### Tuning the maximum zone-centre phonon frequency without LO shift of NaNbO3 (R-3) through the biaxial strain in the (0001) plane

Using r2SCAN in the unnamed code, we seek the biaxial strain in the (0001) plane for which the maximum zone-centre phonon frequency without LO shift of NaNbO3 (R-3) comes to 805.37 cm⁻¹, allowing a tolerance of 2.00 cm⁻¹. Runs were possible at -2, -1, 0, +1 and +2 % and at no other settings, which limits the question to these points.

Starting at 0 %, the calculation returns 794.65 cm⁻¹. This is too low, and a single run does not show which way to go, so a second run is made at +1 %. It gives 785.36 cm⁻¹. The straight line through the two latest points crosses the target at about -1.2 %, and the nearest available setting, -1 %, yields 804.11 cm⁻¹. This lies within the tolerance, so the search ends here.